Here is how I searched the 12 crystals that contain hydrogen for one with a maximum zone-centre phonon frequency without LO shift of 502.5 cm⁻¹, to within 60.0 cm⁻¹. Each maximum zone-centre phonon frequency without LO shift was calculated separately with PBE in GPAW 26.7.0.

Each candidate's volume per atom was already available from earlier calculations, and the table below lists them.

```
candidate         structure  volume per atom (Å³)
KCuH3      cubic perovskite                10.398
NaZnHCl2               Pmmm                17.619
Cs3HBr2               P-6m2                45.331
SrAgHSe              P4/nmm                20.234
CaMgH4               P2_1/m                10.718
AlTlH4               P4/mmm                12.369
LuH2Cl               P6/mmm                15.603
SrGaSnH                P3m1                22.616
RbH                P6_3/mmc                32.988
Cu2H2SO                  Pm                11.877
AlH3                   R-3c                 8.419
Sr2FeH6               Fm-3m                11.488
```

The choice was guided by earlier results for crystals that contain hydrogen, where those with a larger volume per atom mostly have a lower maximum zone-centre phonon frequency without LO shift.

The first candidate was Cu2H2SO, with a maximum zone-centre phonon frequency without LO shift of 3607.9 cm⁻¹. Since the result was above the target, I moved to Cs3HBr2, with a larger volume per atom of 45.331 Å³, and got 489.4 cm⁻¹. That makes this crystal the one being looked for, and the search stops here.